Using PBE in VASP, I compute the density of states near the Fermi level of one candidate after another among 12 crystals that contain tungsten until one is at 0.30 states/eV per atom to within 0.02 states/eV per atom. The crystal structures had been relaxed with LDA before these calculations.

Known beforehand for all candidates: the mean atomic mass, as follows.

| candidate | structure | mean atomic mass (u) |
|---|---|---|
| ZrWSiN | R3m | 79.29 |
| CoW3 | Fm-3m | 152.61 |
| W3Mo | Fm-3m | 161.87 |
| TiNbW2Si4 | Pmm2 | 77.60 |
| TiWC2 | R-3m | 63.93 |
| W4N3 | I4/mmm | 111.05 |
| HfTiW2Si4 | Pmm2 | 88.30 |
| TiWSi4 | C2/m | 57.34 |
| RuWCN | Pmn2_1 | 77.73 |
| TaWC2 | R-3m | 97.20 |
| RuWSi4 | C2/m | 66.21 |
| AlCoW | P3_112 | 89.92 |

Among crystals that contain tungsten, a higher mean atomic mass has mostly gone with a higher density of states near the Fermi level in earlier results, so I let that guide the choice. I started with HfTiW2Si4 and got 0.39 states/eV per atom. Too high. I moved to RuWCN, whose mean atomic mass is lower (77.73 u), and got 0.40 states/eV per atom. Against the rule of thumb, RuWCN took the result further from the target, which shows the mean atomic mass is not all that matters. To bring the value down I chose TiWSi4, whose mean atomic mass of 57.34 u is lower. Its result is 0.31 states/eV per atom. Good enough: this crystal meets the target, and it took three runs.